**Biaxial strain in the (0001) plane and the density of TiTa2V5C4 (P3m1)**

The task is to find the biaxial strain in the (0001) plane at which the density of TiTa2V5C4 (P3m1) reaches 8.77 g/cm³, within 0.02 g/cm³. MACE-MPA-0 calculations in MACE provide the answer. The available runs cover -4.5, -3, -1.5 and 0 % and no settings in between.

At 0 %, the first run yields 8.28 g/cm³. The current result is too low, and stretching a crystal usually lowers its density. The search therefore tries -3 % next and obtains 8.59 g/cm³.

The straight line through the two latest runs hits the target at about -4.7 %. We take -4.5 %, the nearest setting, and obtain 8.77 g/cm³. This lies within the tolerance around the target of 8.77 g/cm³, so the search stops after three runs.